### Ionisation energy of AlBP2 (P3m1) as a function of thickness of a film with (11-20) faces

We want the thickness of a film with (11-20) faces at which AlBP2 (P3m1) has an ionisation energy of 5.5 eV, with a tolerance of 0.1 eV. Each run is a PBEsol calculation in GPAW. The available settings are 3.5, 7, 10.5 and 13.9 Å. Values between them cannot be run.

We start at 10.5 Å. The result is 4.8 eV. Too low. A single run does not say which way to change the setting, so the next run is at 7 Å. It gives 5.2 eV. That was a step in the right direction, though not far enough. At 3.5 Å, further on, the result is 5.6 eV. The result meets the target of 5.5 eV within the tolerance. The search stops here.